The biaxial strain in the (110) plane at which GaAlN2 (P-4m2) has a band gap of 4.21 eV (tolerance 0.01 eV) is determined from a series of TASK calculations with GPAW. Structures: relaxed with PBEsol prior to the calculations reported here. Calculations are available only at -1.5, 0, +1.5 and +3 %.

At 0 %, the calculation yields 4.17 eV. Below target, direction unknown. A second run at +1.5 % gives 3.97 eV. That step went the wrong way, so the setting is changed to the other side, −1.5 %. Result: 4.23 eV. The target 4.21 eV lies between the results for −1.5 % and 0 %, which are adjacent settings. Neither is within the tolerance. Of the two, −1.5 % is closer (4.23 eV). A straight line between them gives about −1.0 % for the target.

Runs are tabulated below in the sequence in which they were performed.

```
strain (%)  band gap (eV)
0                    4.17
1.5                  3.97
−1.5                 4.23
```